The question considered here is which of 11 crystals that contain aluminium reaches a Young's modulus of 96.0 GPa to within 5.0 GPa. Calculations in VASP with PBE address it, candidate by candidate.

For each candidate, the mean nearest-neighbour distance has been determined in previous calculations, as summarised in the table below.

\begin{tabular}{lr}
\hline
candidate & mean nearest-neighbour distance (Å) \\
\hline
Al4SbAs3 (Amm2) & 2.5099 \\
Ti2AlNi2P (R3m) & 2.3919 \\
AlInAs2 (P3m1) & 2.5317 \\
ZrAl3 (Cu3Au type) & 2.9021 \\
Al3InSb2P2 (Pmm2) & 2.5176 \\
TaAlB4 (Pmmm) & 1.9615 \\
AlAuSe2 (P6\_3/mmc) & 2.4691 \\
Al3As2P (I-4m2) & 2.4389 \\
AlGa2InSb4 (Cm) & 2.7088 \\
Al3BP2N2 (Pm) & 1.8727 \\
AlGaIn2AsP3 (Pmm2) & 2.4592 \\
\hline
\end{tabular}

In selecting candidates, use is made of the observation, based on earlier results for crystals that contain aluminium, that a larger mean nearest-neighbour distance is mostly associated with a lower Young's modulus.

As the first candidate, AlAuSe2 is calculated, yielding a Young's modulus of 59.5 GPa.

The result is below the target, which points to a crystal with a smaller mean nearest-neighbour distance. For Al3As2P, with a mean nearest-neighbour distance of 2.4389 Å, the value obtained is 105.9 GPa.

To lower the result, a candidate with a larger mean nearest-neighbour distance is selected, namely AlGaIn2AsP3 (2.4592 Å). It yields 93.2 GPa.

The result matches the target of 96.0 GPa within the tolerance, so this crystal is identified as the one sought.